Screening crystals of space group Fm-3m by band gap

The search looks among 13 crystals of space group Fm-3m for one with a band gap of 1.3 eV ± 0.3 eV. Candidates are calculated one by one with r2SCAN in VASP 6.6.1. The table below lists the formation energy of every candidate, taken from earlier calculations.

| candidate | formation energy (eV/atom) |
|---|---|
| Rb2SiF6 | -3.42 |
| SrV2O6 | -2.67 |
| BaCaSn2O6 | -2.42 |
| Sr2CoWO6 | -2.62 |
| Cs2LiBiCl6 | -1.85 |
| Ba6AsPN2 | -0.91 |
| Li2NbBiO6 | -1.85 |
| LiHf2BiO6 | -2.73 |
| Sr6BiSbN2 | -1.11 |
| Cu3Ir | 0.17 |
| Ba2CaMoO6 | -2.99 |
| Rb2GeF6 | -3.01 |
| KLaHf2O6 | -3.56 |

The search draws on a trend seen earlier for crystals of space group Fm-3m: a higher formation energy mostly comes with a smaller band gap. Candidate 1, Sr6BiSbN2, yields 0.6 eV. The result falls short of the target. Moving to a lower formation energy, we take Li2NbBiO6 (-1.85 eV/atom), which gives 1.4 eV. This crystal fits the requirement within the tolerance, which completes the search after two runs.